The question here is at which pressure the lattice parameter c of AlIn2Sb2As (Imm2) reaches 6.08 Å, within 0.01 Å. We answer it with PBE+D4 calculations in CP2K. Runs can be done at 0, 1.5, 3 and 4.5 GPa, but not at any setting in between or beyond.

The search begins at 3 GPa, with a result of 6.13 Å. The current result is too high. Given that pressure usually shortens the lattice parameters, the setting 4.5 GPa is the sensible next step, and it yields 6.08 Å. This result is close enough, so no further runs are needed.